We want the density of states near the Fermi level of Ti3Ir (Pm-3n) to be 1.295 states/eV per atom, within 0.005 states/eV per atom. The question is which strain along [111] under uniaxial stress gives this. Calculations with PBE in the unnamed code answer it. The runs can be done at -2.4, -1.6, -0.8 and 0 %. No other settings are possible.

Start with 0 %. The calculation returns 1.393 states/eV per atom. Since the first run sits at the end of the range and gives a value that is too high, only one direction is open. We try -1.6 %. This gives 1.327 states/eV per atom. Fit a straight line to the last two points. The target falls at about -2.38 %. So the next run is at -2.4 %. It gives 1.296 states/eV per atom. This is within the tolerance, so the search ends.